**Target lattice parameter a for TaNb4N5 (R-3m): search over pressure**

Task: find the pressure at which the lattice parameter a of TaNb4N5 (R-3m) reaches 3.092 Å, within 0.001 Å. Each run calculates the lattice parameter a with MACE-MPA-0 in MACE 0.3.16. Calculations can be run at 0, 1.5, 3, 4.5 and 6 GPa and at no other settings.

The first run, at 0 GPa, gives 3.102 Å.

The value is too high, and pressure usually shortens the lattice parameters. The next setting is therefore 3 GPa, with a result of 3.092 Å. This meets the target 3.092 Å within the tolerance. The search ends here, after two runs.